We have 12 films with (110) faces that contain fluorine. We want one with an ionisation energy of 5.5 eV, give or take 0.1 eV. Each candidate is calculated in turn, using PBEsol in Quantum ESPRESSO 7.5.

We already know the mean nearest-neighbour distance of every candidate from earlier calculations. Here they are.

| candidate | crystal structure | film | mean nearest-neighbour distance (Å) |
|---|---|---|---|
| K2SiF6(110) | Fm-3m | 8.6 Å | 1.940 |
| ZrNF(110) | half-Heusler | 7.3 Å | 2.082 |
| CsKF2(110) | P4/mmm | 8.6 Å | 2.719 |
| Cu5Cl3F2(110) | – | 9 Å, F at the surface | 2.098 |
| CsKSiF6(110) | F-43m | 9.1 Å | 1.964 |
| CsF(110) | rock salt | 10.5 Å | 2.863 |
| LiAlF4(110) | P-43m | 11.7 Å | 1.719 |
| Li3Al3Br2F10(110) | – | 9 Å, Br at the surface | 1.790 |
| LiVF4(110) | I4_1/a | 5.1 Å | 1.889 |
| RbNaF2(110) | P4/mmm | 5.3 Å | 2.419 |
| CsRbNiF6(110) | F-43m | 12.3 Å | 2.047 |
| KF(110) | rock salt | 5.6 Å | 2.587 |

We can use a trend seen in films with (110) faces that contain fluorine. Those with a larger mean nearest-neighbour distance mostly have a lower ionisation energy.

Candidate one is CsF(110), with a result of 5.2 eV.

To bring the value up, the next candidate has a smaller mean nearest-neighbour distance: CsKF2(110) (2.719 Å). The result is 5.3 eV.

A linear estimate gives a mean nearest-neighbour distance of about 2.431 Å. We choose RbNaF2(110), whose mean nearest-neighbour distance of 2.419 Å is the closest remaining. The calculation gives 5.5 eV.

So this is the crystal that matches the target of 5.5 eV. The search ends.